Using SevenNet-0 in SevenNet, we calculate the shear modulus of 13 crystals that contain lithium one by one until we find a shear modulus of 81 GPa within 3 GPa.

Previous calculations have already given the formation energy of all candidates, summarised below.

| candidate | structure | formation energy (eV/atom) |
|---|---|---|
| Li3AsO4 | I4/mmm | −1.7217 |
| Li2TaSbO6 | R-3 | −2.2101 |
| Li2F | CdI2 type | −1.8183 |
| LiLa3In4 | I4mm | −0.4958 |
| BaLiBi | P-62m | −0.8126 |
| Li2Ga4CuAgS8 | Amm2 | −0.7749 |
| NaLi3Ta4O12 | R32 | −2.7120 |
| Li2Ta2PbO7 | I4/mmm | −2.4803 |
| LiZr2BiO6 | R3 | −2.5999 |
| LiRuN | P6_3mc | −0.1300 |
| LiAlSiGeO6 | C2 | −2.4654 |
| LiTlF4 | R-3m | −2.1128 |
| LiCuSi | P-62m | −0.1386 |

Among crystals that contain lithium, a higher formation energy has so far mostly gone with a lower shear modulus. This guides the choice of the next candidate.

1. The first calculation, for LiZr2BiO6, gives 44 GPa.
2. As the value falls short of the target, the next candidate is chosen with a lower formation energy. This is NaLi3Ta4O12 (−2.7120 eV/atom), which yields 81 GPa.

This is the crystal that meets the target of 81 GPa, so the search is complete.